**Searching crystals that contain zirconium for a chosen elastic constant C12**

We want to find, among 12 crystals that contain zirconium, a crystal whose elastic constant C12 is 49 GPa, allowing 4 GPa. The elastic constant C12 is calculated for one candidate after another with MACE-MPA-0 in MACE.

Before choosing, we list the volume per atom of each candidate, which earlier calculations have already provided.

| candidate | structure | volume per atom (Å³) |
|---|---|---|
| ScZr3Al12 | P4mm | 17.21 |
| CaZrSO2 | P4/mmm | 17.71 |
| ZrTi3N4 | Pm-3m | 10.40 |
| Zr2InB | P6_3/mmc | 19.29 |
| MgZrB2O6 | R-3 | 10.30 |
| ZrNbSi2O8 | I-4 | 9.97 |
| Zr2GeSnO8 | I-42m | 11.27 |
| Zr2HfS6 | P-3m1 | 18.43 |
| Zr3Mn3Sn2 | P-6m2 | 19.53 |
| ZrZn2 | cubic Laves | 16.69 |
| CaLu2ZrCu4 | R-3m | 19.76 |
| ZrVC2 | R3m | 13.85 |

In earlier results for crystals that contain zirconium, the volume per atom and the elastic constant C12 mostly move in opposite directions: a larger volume per atom tends to come with a lower elastic constant C12. This informs which candidate we take. Our first choice is CaZrSO2. The result is 70 GPa. Too high. The next candidate, CaLu2ZrCu4, has a larger volume per atom of 19.76 Å³ and gives 52 GPa. That settles it: CaLu2ZrCu4, at 52 GPa, meets the target after two runs.